# Finding the pressure that gives Ca (fcc) a chosen mean nearest-neighbour distance

In this search, the setting that changes is the pressure, and the goal is a mean nearest-neighbour distance of 3.628 Å for Ca (fcc), within 0.020 Å. All runs use PET-OMAD-S in UPET 0.3.1. It helps to keep in mind that the calculations cover just 0, 1.5, 3 and 6 GPa, and nothing beyond these settings.

At 0 GPa, the starting point, the result is 3.855 Å.

The value so far is too high. Since pressure usually brings the atoms closer together, the next setting to try is 3 GPa, on the side this points to. It gives 3.679 Å.

Continuing in the same direction, to 6 GPa, gives 3.558 Å, since the previous step had not gone far enough.

The target of 3.628 Å falls in the gap between two neighbouring settings, 3 GPa and 6 GPa. Both results stay outside the tolerance, so no setting qualifies. The best available is 3 GPa, giving 3.679 Å, while a straight-line estimate between the two points to about 4.3 GPa.

A summary of all these runs, in the order in which they were made, is given in the table.

```
pressure (GPa)  mean nearest-neighbour distance (Å)
0                                             3.855
3                                             3.679
6                                             3.558
```